# Choice of strain along [001] under uniaxial stress for a target volume per atom in Ba2LuCu3O6 (P4/mmm)

We look for the strain along [001] under uniaxial stress at which Ba2LuCu3O6 (P4/mmm) has a volume per atom of 15.30 Å³, within 0.01 Å³. The runs use PET-OMat-S in UPET. The calculations are restricted to the settings 0, +0.8, +1.6 and +2.4 %.

The first run, at +0.8 %, gives 15.12 Å³.

The last result is too low, and stretching a crystal usually gives it more volume. Accordingly, +2.4 % is tried next. It yields 15.30 Å³. The tolerance is met, so no further run is needed.